Among 10 crystals that contain lutetium, I searched for one with an elastic constant C12 of 117.76 GPa, within 5.00 GPa. The calculations used PBEsol in CP2K, one candidate per run.

I looked up the formation energy for each candidate in earlier calculations. The table below lists them.

```
candidate     structure  formation energy (eV/atom)
LaLuO3             P3m1                     -3.4407
LuPdSb     half-Heusler                     -1.0593
LuNiSb     half-Heusler                     -0.8631
LuTaPb2O6            R3                     -2.3487
LuYO3              P3m1                     -3.5943
LuScTa2O8         I-4m2                     -3.1507
LuTlSe2            R-3m                     -1.3052
Lu2AgGe2         P4/mbm                     -0.6734
LaLuO3            P-6m2                     -3.2353
LuAl2       cubic Laves                     -0.4979
```

Earlier results for crystals that contain lutetium show that those with a higher formation energy mostly have a lower elastic constant C12. I used that to choose among the candidates. I started with LuYO3, which gives 156.41 GPa. The value is too high. Next came LuTaPb2O6, with a higher formation energy of -2.3487 eV/atom. That gives 114.93 GPa. So this is the crystal that meets 117.76 GPa.